Adjusting biaxial strain in the (10-10) plane to reach a target volume per atom for LuAlO3 (P6_3/mmc)

At which biaxial strain in the (10-10) plane does the volume per atom of LuAlO3 (P6_3/mmc) equal 11.19 Å³, within 0.01 Å³? PBEsol calculations in VASP are used to answer this. Runs are available at -1.5, -1, -0.5 and 0 % and at no intermediate or further settings.

A first run at 0 % results in 11.30 Å³.

Because stretching a crystal usually gives it more volume, a value that is too high indicates which side to search. The next setting was −1 %, and the result was 11.19 Å³.

Since this is close enough to 11.19 Å³, the search is complete.